We look for a crystal among 11 crystals that contain nitrogen with a Fermi velocity of 7.332 ×10⁵ m/s. A result within 0.200 ×10⁵ m/s counts. Each candidate is calculated on its own with LDA in VASP. We already have the mean nearest-neighbour distance for each candidate from earlier calculations. Here they are.

| candidate | structure | mean nearest-neighbour distance (Å) |
|---|---|---|
| W2N | R-3m | 2.15 |
| MnBN2 | P-6m2 | 1.61 |
| HfNbCN | R3m | 2.22 |
| ZrN | NiAs type | 2.27 |
| NbVN2 | P-6m2 | 2.10 |
| HfN | rock salt | 2.23 |
| TiMoN2 | P-3m1 | 2.12 |
| Hf2CN | R-3m | 2.26 |
| LaHfN2 | R-3m | 2.32 |
| TiNbN2 | P-6m2 | 2.13 |
| TaVN | P3m1 | 2.04 |

I used a trend from earlier results for crystals that contain nitrogen. In these, a larger mean nearest-neighbour distance mostly comes with a higher Fermi velocity. For TiNbN2, the first candidate, we get 3.827 ×10⁵ m/s. This is too low. So we pick a crystal with a larger mean nearest-neighbour distance: LaHfN2, with 2.32 Å. It gives 7.238 ×10⁵ m/s. The value is close enough to 7.332 ×10⁵ m/s. This crystal is the answer.